At which pressure does the minimum direct gap of Mg2TeS (P4/mmm) come to 1.82 eV, within 0.01 eV? The question is addressed by calculations with r2SCAN, carried out in VASP. Because the runs were restricted to 0, 2, 4 and 8 GPa, intermediate settings are not considered here.

A first calculation is made at 2 GPa and gives 1.86 eV.

With the result above the target and no direction yet known, a second run at 0 GPa is needed. It gives 1.82 eV.

That value is acceptable, and the search is complete.